We sought the biaxial strain in the (001) plane at which the volume per atom of Si (diamond) reaches 19.4 Å³, within 0.1 Å³, using MS2 calculations in GPAW 26.7.0. No setting other than -3, -2, -1 and 0 % is accessible to the calculations.

We started at 0 % and obtained 20.1 Å³. So far the result is too high. It is known that stretching a crystal usually gives it more volume. The search therefore moves to -2 %. There the value is 19.6 Å³. A linear estimate from the last two runs places the target near -2.8 %. We used the nearest available setting, -3 %, and obtained 19.3 Å³. This lies within the tolerance of the target value. No further runs are needed.